Matching a target lattice parameter a in Ta (bcc) by varying the pressure

The pressure is sought at which the lattice parameter a of Ta (bcc) reaches 3.30 Å, within 0.01 Å. This is answered by calculations with spline MEAM in LAMMPS. Calculations can be carried out at 0, 5, 10 and 20 GPa, and at no other settings.

First, 0 GPa is tried. It gives 3.32 Å.

10 GPa is chosen next. The reason is that the current value is too high and pressure usually shortens the lattice parameters. The run at 10 GPa gives 3.27 Å.

By a linear estimate, about 4.0 GPa is needed. This is rounded to 5 GPa. There, 3.30 Å is obtained.

The result is close enough to 3.30 Å, and the search is complete.